Runs with GLLB-SC in GPAW are to find the strain along [0001] under uniaxial stress at which the band gap of AlGaO3 (R3c) is 6.314 eV, within 0.010 eV. All structures had been relaxed with PBEsol before these calculations. The settings are limited to 0, +0.8, +1.6 and +2.4 %.

Beginning at 0 %: 6.450 eV.

Value too high at the extreme setting of the first run. That leaves settings on one side only. Next: +1.6 %, giving 6.339 eV.

Moving further the same way, to +2.4 %: 6.269 eV.

+1.6 % and +2.4 % are neighbouring settings, and the target of 6.314 eV falls between their results, yet neither result is within tolerance. The search ends without a match. The closest result is 6.339 eV, for +1.6 %. Linear interpolation puts the target at about +1.89 %.

All runs above are tabulated here in order of execution.

```
strain (%)  band gap (eV)
0                   6.450
1.6                 6.339
2.4                 6.269
```